The target for GaIn3P4 (Cm) is a minimum direct gap of 0.463 eV, within 0.004 eV. The setting to find is the strain along [001] under uniaxial stress, and LDA calculations in GPAW 26.7.0 are used for it. The structures come from an earlier relaxation with r2SCAN. Only a fixed set of settings can be run here: -1, -0.5, 0, +0.5 and +1 %.

We start at 0 % and get 0.435 eV. That is too low. One run alone does not tell which way to go, so the next is at +1 %. It gives 0.381 eV. A linear estimate from the last two points puts the target near -0.52 %. We run the closest available setting, -0.5 %, and get 0.462 eV. That is within the tolerance, so the search stops here.